## Finding the pressure that gives AlRu (CsCl type) a target density

The question here is which pressure brings the density of AlRu (CsCl type) to 8.48 g/cm³ within 0.02 g/cm³, and we address it with PBEsol in Quantum ESPRESSO. Only the settings 0, 3, 6 and 12 GPa were available for the calculations, and any answer must be drawn from them.

The search opens with a run at 0 GPa, which gives 8.07 g/cm³. The value so far was too low. Because pressure raises the density, the next run used 3 GPa, which gave 8.18 g/cm³. A linear estimate from the last two runs points to about 11.2 GPa, so we run at 12 GPa, the closest available setting, and obtain 8.48 g/cm³. This meets the target of 8.48 g/cm³ within the tolerance, and the search stops.